### Locating the share of Sb replaced by Bi that yields the required lattice parameter a in K4AgAuSb2 (C2/m)

Runs with PBE in VASP 6.6.1 are used to determine the share of Sb replaced by Bi at which K4AgAuSb2 (C2/m) has a lattice parameter a of 8.2383 Å, within 0.0040 Å. Results can only be obtained for 0, 25, 50, 75 and 100 %.

The first run, at 25 %, gives 8.1976 Å. The result falls short of the target, and a second point is needed to see which way to go. At 75 % the value is 8.2389 Å. This lies within the tolerance, so the search ends here.